Among 13 crystals of space group P3m1, I looked for one with a minimum direct gap of 0.73 eV (within 0.10 eV), calculating the candidates one after another with rSCAN in GPAW. The geometries used here come from an earlier relaxation with PBEsol.

The table below gives the mean atomic mass of each candidate, which is already available.

| candidate | mean atomic mass (u) |
|---|---|
| ScAlN2 | 25 |
| Al2GaSb3 | 81 |
| AlGaInP3 | 51 |
| Ga3AlN4 | 37 |
| YGa3N4 | 44 |
| GaIn2AsP2 | 73 |
| LaLuO3 | 72 |
| Ga3AsN4 | 43 |
| MgZnCd2Se4 | 79 |
| ZnHgSe2 | 106 |
| HgCdSe2 | 118 |
| Y2AlInN4 | 47 |
| AlGa2Sb3 | 89 |

In earlier results for crystals of space group P3m1, those with a higher mean atomic mass have mostly had a smaller minimum direct gap, and this guides the choice here.

For the first candidate, Al2GaSb3, the calculated minimum direct gap is 0.89 eV.

The result is too high, so a crystal whose mean atomic mass is higher comes next. That is AlGa2Sb3 (89 u), which gives 0.69 eV.

Since this meets the target value 0.73 eV, the search is finished.